The aim of this part is to find the strain along [0001] under uniaxial stress at which the volume per atom of ZrN (NiAs type) reaches 12.03 Å³, to within 0.01 Å³, using r2SCAN calculations in VASP. Only the settings -0.5, 0, +0.5 and +1 % were available for the runs.

At +0.5 %, the first calculation gives 12.11 Å³. Physics gives a clear hint here: stretching a crystal usually gives it more volume. With the value too high, the next setting to try was 0 %, and it produced 12.07 Å³. According to a straight line through the last two points, the target lies at about −0.50 %. The nearest setting that can be used is −0.5 %, which gives 12.03 Å³. That is within the tolerance, so this run concluded the search.

Every run described in this section appears in the table below, ordered from first to last.

```
strain (%),volume per atom (Å³)
0.5,12.11
0,12.07
-0.5,12.03
```